This page records a search for the strain along [010] under uniaxial stress that brings the mean nearest-neighbour distance of TiVWGe6 (P2) to 2.653 Å (tolerance 0.004 Å), using PBE as implemented in GPAW 26.7.0. Results can be obtained at -2.4, -1.2, 0, +1.2 and +2.4 %, but not at intermediate or further settings.

A first calculation at 0 % gives a value of 2.628 Å.

So far the value is too low. It is known that stretching a crystal usually moves its atoms apart. The search therefore continues with +1.2 %, and the result is 2.650 Å.

With 2.650 Å at +1.2 %, the target of 2.653 Å is met after two runs.